# Search over pressure for a prescribed volume per atom of H3C3S (P2_1/c)

This search determines the pressure that brings the volume per atom of H3C3S (P2_1/c) to 8.65 Å³, within 0.08 Å³. Calculations use rVV10 and are performed in VASP. Runs are available only at the following settings: 0, 2, 4 and 6 GPa.

The initial calculation at 0 GPa yields 9.93 Å³. The current result is too high. It is known that pressure lowers the volume per atom. Accordingly, 4 GPa is chosen next. Result: 8.65 Å³. This meets the target: at 4 GPa the value is 8.65 Å³. The search used two runs.